The aim is to locate the share of Br replaced by I for which the mean nearest-neighbour distance of CsPbBr3 (cubic perovskite) comes to 3.365 Å within 0.010 Å, using PBE in VASP 6.6.1. Runs are only possible at 0, 33.3, 66.7 and 100 %, so the answer has to come from one of those settings.

At 100 %, the first result is 3.469 Å. The first run used the setting at the very end of the range, and its result was too high, so the search continued with the settings on the only side left, beginning with 33.3 %. It gave 3.295 Å. Following a linear estimate based on the last two runs, the target lies near 60 %. The nearest available choice, 66.7 %, gives 3.361 Å. That meets the target within the tolerance, so we can stop here.

All of the runs mentioned so far are collected below, in the order in which they were made.

| share replaced (%) | mean nearest-neighbour distance (Å) |
|---|---|
| 100 | 3.469 |
| 33.3 | 3.295 |
| 66.7 | 3.361 |